Calculations with Stillinger-Weber in LAMMPS determine the strain along [100] under uniaxial stress at which the transverse strain of Zn3HgSe2S2 (Cm) comes to 0.3 %, within 0.1 %. Runs can be performed at -1.5, -0.75, +0.75 and +1.5 % and at no other setting.

The search begins at +1.5 %, giving -0.5 %. The current value is too low. It is known that a crystal that is stretched in one direction usually shrinks across it, so the search moves to -0.75 % and obtains 0.2 %. This meets the target within the tolerance, and no further runs are needed.